Maximum gap near the Fermi level among silicon-doped crystals

This entry seeks, among 10 silicon-doped crystals, one with a maximum gap near the Fermi level of 1.3 eV, within 0.1 eV. The maximum gap near the Fermi level is calculated for one candidate at a time with r2SCAN in the unnamed plane-wave code. Below, the distance to the site's neighbours of each candidate is given as found in earlier calculations.

| candidate | crystal structure | defect | mean distance to neighbours (Å) |
|---|---|---|---|
| Al4SbAs2P | P-42m | Si-doped, cell of 64 atoms | 2.451 |
| ZnGeO3 | R3c | Si-doped, cell of 40 atoms | 1.827 |
| Al4SbP3 | Cm | Si-doped, cell of 32 atoms | 2.413 |
| Sc2AlInO6 | R3 | Si-doped, cell of 40 atoms | 1.831 |
| Al6Ge5 | R-3c | Si-doped, cell of 44 atoms | 2.546 |
| In4AsP3 | P-43m | Si-doped, cell of 32 atoms | 2.564 |
| AlBN2 | Pmc2_1 | Si-doped, cell of 64 atoms | 1.798 |
| CdAs2 | I4_122 | Si-doped, cell of 24 atoms | 2.488 |
| AlIn5As6 | Cm | Si-doped, cell of 24 atoms | 2.554 |
| Ca2SnO4 | Pbam | Si-doped, cell of 28 atoms | 1.884 |

Within silicon-doped crystals, earlier results link a larger distance to the site's neighbours to a smaller maximum gap near the Fermi level in most cases, which guides the choice of candidates.

1. A first calculation, for Si-doped Sc2AlInO6, yields 4.0 eV.
2. Since the result exceeds the target, Si-doped Al6Ge5 follows, its distance to the site's neighbours being larger at 2.546 Å. The result is 0.5 eV.
3. Linear estimate: a distance to the site's neighbours near 2.383 Å. The closest remaining candidate is Si-doped Al4SbP3, at 2.413 Å, with a result of 0.8 eV.
4. With the result too low, Si-doped Ca2SnO4 is chosen for its smaller distance to the site's neighbours of 1.884 Å. It returns 3.4 eV.

For a target of 1.3 eV, the results and the search rule narrow the distance to the site's neighbours to the range from 1.884 Å to 2.413 Å. No remaining candidate lies in that range. The nearest value found belongs to Si-doped Al4SbP3: 0.8 eV.